For Ba2HfTiO6 (Pmm2), the biaxial strain in the (001) plane is changed until the density is 6.89 g/cm³, within 0.01 g/cm³. All runs are done with MACE-MPA-0 in MACE 0.3.16. Only the values -1.2, 0, +1.2 and +2.4 % can be sampled in the calculations.

The first run, at 0 %, gives 6.99 g/cm³. The value is too high at this point. We moved to +2.4 %, since stretching a crystal usually lowers its density. The new value is 6.78 g/cm³. The last two runs, joined by a straight line, point to about +1.1 %. At +1.2 %, the nearest available setting, the result is 6.89 g/cm³. With 6.89 g/cm³ at +1.2 %, the target of 6.89 g/cm³ is met. In total, three runs were made.

All runs described above are listed below in the order they were made.

| strain (%) | density (g/cm³) |
|---|---|
| 0 | 6.99 |
| 2.4 | 6.78 |
| 1.2 | 6.89 |